# Tuning the Fermi velocity of Fe2CoNi (P4/mmm) through the biaxial strain in the (001) plane

Aim: find the biaxial strain in the (001) plane at which Fe2CoNi (P4/mmm) has a Fermi velocity of 2.490 ×10⁵ m/s, within 0.020 ×10⁵ m/s, using PBEsol in VASP. Runs are possible only at -2, -1, 0, +1 and +2 %.

First run at 0 %: 2.430 ×10⁵ m/s. Too low. One run gives no direction, so the second is at −2 %, giving 2.322 ×10⁵ m/s.

A straight line through the two latest runs hits the target at about +1.1 %. At +1 %, the nearest available setting, the result is 2.525 ×10⁵ m/s. No setting meets the target 2.490 ×10⁵ m/s. The neighbouring settings 0 % and +1 % bracket it without either result falling within tolerance, and +1 % comes closest with 2.525 ×10⁵ m/s. Linear interpolation between them puts the target near +0.6 %.